For LaNbSi2O8 (I-4m2), the biaxial strain in the (001) plane is changed until the density comes to 4.623 g/cm³, within 0.007 g/cm³. Method: PET-OMat-S. Program: UPET 0.3.1. Runs are available only at 0, +0.75, +1.5 and +2.25 %.

At +2.25 %, the first run gives 4.570 g/cm³. So far the value is too low. The search moves to +1.5 % because stretching a crystal usually lowers its density. Result: 4.619 g/cm³. This is within the tolerance. The search ends.